**Finding the share of Ga replaced by Al at which Ga2O3 (R-3c) reaches a chosen band gap**

Using GPAW and LDA, we search for the share of Ga replaced by Al at which Ga2O3 (R-3c) reaches a band gap of 4.1 eV within 0.2 eV. The crystal structures used here had previously been relaxed with r2SCAN. Calculations are available only at the following settings: 0, 25, 50, 75 and 100 %.

To start, we try 0 %, which gives 2.8 eV. Here the first result is too low, and it came from an extreme setting. That leaves settings on one side only. Taking 25 % next, we obtain 3.4 eV.

Drawing a straight line through the last two points gives an estimate of about 54 %. We run the nearest setting, 50 %, and get 4.0 eV. That value lies close enough to the target of 4.1 eV, and the search stops after three runs.